# Selection among crystals of space group Fd-3m that contain oxygen by band gap

Among 9 crystals of space group Fd-3m that contain oxygen, one with a band gap of 4.3 eV to within 0.1 eV is sought. Candidates are calculated one after another, using LAK in VASP 6.6.1. The volume per atom of each candidate is known from earlier calculations and is listed below.

```
candidate	volume per atom (Å³)
NaTaO3	14.302
GeO2	20.894
Sn2Bi2O7	13.925
Rh2Bi2O7	12.788
TiO2	24.801
RbAlO2	16.219
LiTaO3	14.044
TaTlO3	15.604
Ti2Bi2O7	12.857
```

Among crystals of space group Fd-3m that contain oxygen, a larger volume per atom has in earlier results mostly gone with a larger band gap, and the choice is made accordingly. The first calculation, for NaTaO3, gives 3.0 eV. This is below the target, so a crystal with a larger volume per atom is taken next: RbAlO2, with a volume per atom of 16.219 Å³. It gives 4.3 eV. This lies within the tolerance, which identifies this crystal as the one sought.